## Finding the biaxial strain in its plane that gives MoO3 (single layer) a chosen film height

At which biaxial strain in its plane does the film height of MoO3 (single layer) reach 6.26 Å, within 0.01 Å? PBE calculations in Quantum ESPRESSO answer this. Only -1.6, -0.8, 0, +0.8 and +1.6 % are available as settings for the runs.

The first run, at 0 %, gives 6.38 Å. That is too high, and one run does not show which way to go, so we try -1.6 %. It gives 6.54 Å.

The value drifts away from the target, so we switch to +0.8 %. The result is 6.32 Å. The linear estimate from the last two runs points to about +1.45 %. We run at +1.6 %, the closest available setting, and obtain 6.26 Å. The result meets the target 6.26 Å within the tolerance, and we stop here after four runs.